Tuning the mean nearest-neighbour distance of C (diamond) by pressure

Here the pressure is varied until the calculated mean nearest-neighbour distance of C (diamond) lies within 0.0007 Å of 1.5407 Å. All runs use Tersoff in LAMMPS. Calculations are limited to a fixed set of settings, namely 0, 3, 6, 9 and 12 GPa.

The initial run is made at 0 GPa and returns 1.5440 Å. The value obtained so far is too high. Because pressure usually brings the atoms closer together, the search moves to 3 GPa, which gives 1.5406 Å. With this, the target of 1.5407 Å is met within the tolerance, and no further runs are needed. Interpolation between the runs gives about 2.91 GPa as the setting for exactly 1.5407 Å.